The exercise asked at which strain along [100] under uniaxial stress the minimum direct gap of GaIn3Se4 (Pm) reached 0.943 eV, within 0.010 eV. Calculations with r2SCAN+D4 in VASP 6.6.1 were used to answer it. The structures used here had first been relaxed with a different method, PBE+D3(BJ). Runs could be carried out only at -3.6, -2.4, -1.2 and 0 %, so the search was restricted to these settings.

At 0 %, the first calculation gave 0.733 eV. With the first run at the end of the available range and its result too low, every remaining candidate lay on one side. We took -2.4 % next and obtained 0.883 eV. Drawing a straight line through the last two results, we estimated the target at about -3.4 %. We ran at -3.6 %, the nearest available setting, and obtained 0.940 eV. The result was close enough to 0.943 eV, within the tolerance, and the search stopped here.